Among 9 crystals of space group P4mm, which one has a minimum direct gap of 0.742 eV? The tolerance is 0.100 eV. Candidates are calculated one after another with PBE0 in VASP. Structural relaxation was done separately, using r2SCAN.

The table below lists the mean atomic mass of each candidate, which is already known.

| candidate | mean atomic mass (u) |
|---|---|
| MgTiO3 | 24 |
| LaAg2BiSe2O2 | 94 |
| Ba3ZrTi2O9 | 50 |
| LaInAg2Se2O2 | 82 |
| PbTiO3 | 61 |
| MgSnO3 | 38 |
| LaAg2SbSe2O2 | 83 |
| MgHfO3 | 50 |
| MgZrO3 | 33 |

For crystals of space group P4mm, earlier results link the mean atomic mass and the minimum direct gap. Where the mean atomic mass is higher, the minimum direct gap is mostly smaller. This guides the selection.

The search begins with MgSnO3, which gives a minimum direct gap of 3.642 eV. The result exceeds the target. So we choose LaInAg2Se2O2, whose mean atomic mass is higher at 82 u. Its result is 0.750 eV. This crystal fulfils the target of 0.742 eV. The search is complete.